Lattice parameter c of La2ScRuO6 (P4/mmm) tuned by pressure

The question was at which pressure the lattice parameter c of La2ScRuO6 (P4/mmm) came to 8.064 Å, within 0.004 Å. This was answered by MACE-MPA-0 calculations in MACE 0.3.16. We could run the calculations at 0, 1.5, 3 and 6 GPa, and at no other settings.

First run at 0 GPa: 8.085 Å.
The value so far was too high. Since pressure usually shortens the lattice parameters, the next run used 3 GPa, on the side this pointed to, and gave 8.043 Å.
A straight line through the last two runs reached the target at about 1.5 GPa. The nearest available setting was 1.5 GPa, which gave 8.064 Å.
The search ended here, since the result was inside the tolerance. Total: three runs.